**How to set the pressure so that HgI (I4/mmm) reaches a chosen volume per atom**

To find the pressure that brings the volume per atom of HgI (I4/mmm) to 33.967 Å³ (within 0.200 Å³), I ran a series of r2SCAN+D3(BJ) calculations with GPAW. For this one, runs can be done at 0, 1, 2 and 3 GPa and nowhere in between.

At 0 GPa the result is 35.681 Å³. At this point the result is too high. The physics helps here: pressure lowers the volume per atom. So 1 GPa is the sensible next step, and it returns 33.899 Å³.

That meets the target within the tolerance, and the search ends here. Interpolated between the runs, the setting for exactly 33.967 Å³ is about 0.96 GPa.